Goal: find the share of N replaced by C at which the volume per atom of TaN (WC type) reaches 11.52 Å³, within 0.04 Å³. Calculations with LAK in VASP are used to answer this. Available settings for the runs: 0, 33.3, 66.7 and 100 %, and no others.

A first run is made at 0 % and gives 11.06 Å³. Since the opening run already used the extreme setting and fell short, the search can only move one way from here. Running 66.7 % next: 11.52 Å³. This meets the tolerance. Search finished.